## Dependence of the volume per atom of Ca2ScNbO6 (P4/mmm) on the pressure

This section determines the pressure that brings the volume per atom of Ca2ScNbO6 (P4/mmm) to 13.048 Å³, to within 0.020 Å³, using MACE-MPA-0 as implemented in MACE. Calculations are available only at the settings 0, 1.5, 3 and 4.5 GPa.

A first calculation at 1.5 GPa gives a value of 13.164 Å³.

It is established that pressure lowers the volume per atom. Since the value so far is too high, the search moved to 4.5 GPa, where the calculation gave 12.936 Å³.

A straight line fitted to the previous two runs crosses the target at about 3.0 GPa. The next calculation uses the closest available setting, 3 GPa, and yields 13.047 Å³.

Since this value is within the tolerance of the target value, no further runs are needed.